Finding the strain along [100] under uniaxial stress that gives CaCu2O3 (Pmmn) a target volume per atom

For CaCu2O3 (Pmmn), the goal is a volume per atom of 12.055 Å³ within 0.010 Å³, and r2SCAN calculations in the unnamed code are used to find the strain along [100] under uniaxial stress that achieves it. Runs were possible at -3, -1.5, 0, +1.5 and +3 % and at no other settings, which limits the question to these points.

The search opens with a run at 0 %, which gives 12.191 Å³.
The value so far was too high. Because stretching a crystal usually gives it more volume, the next run used −3 %, which gave 12.052 Å³.
This meets the target of 12.055 Å³ within the tolerance, and the search stops.
By interpolation between the runs, the setting for exactly 12.055 Å³ is about −2.94 %.